The target is a lattice parameter c of 6.2974 Å for Co2Pd (CdI2 type), within 0.0020 Å, and the variable to adjust is the share of Co replaced by Zn. Each run was a calculation with MACE-MPA-0 in MACE. It should be said that runs could only be carried out at 0, 5.56, 12.5 and 25 %, and no intermediate settings were considered.

Starting at 0 % gives a value of 6.2787 Å. The first run used the setting at one end of the available range, and the value it gave was too low. This meant that only the settings on one side of it were left to try, so the next run used 5.56 %, which gave 6.2912 Å. Moving in the same direction but further, to 12.5 %, gives 6.2971 Å. The result is within the tolerance of the target, so the search finished after three runs.

A summary of each run, in the sequence in which they were made, is given in the table below.

```
share replaced (%),c (Å)
0,6.2787
5.56,6.2912
12.5,6.2971
```